### Finding the pressure that gives TiPdGe (half-Heusler) the band gap we want

At which pressure does TiPdGe (half-Heusler) reach a band gap of 0.809 eV, within 0.006 eV? We answer that by running LDA calculations in SIESTA. The runs are limited to 0, 5, 10 and 20 GPa, with nothing in between.

At 0 GPa, the result is 0.701 eV. Here the first run already used the outermost setting and landed too low. With only one side left to try, we take 5 GPa, and the result is 0.732 eV. From a straight line through the last two runs, the target should be around 17.4 GPa. We run at 20 GPa, the nearest available setting, and get 0.813 eV. This is close enough to 0.809 eV, within the tolerance, so the search is done after three runs.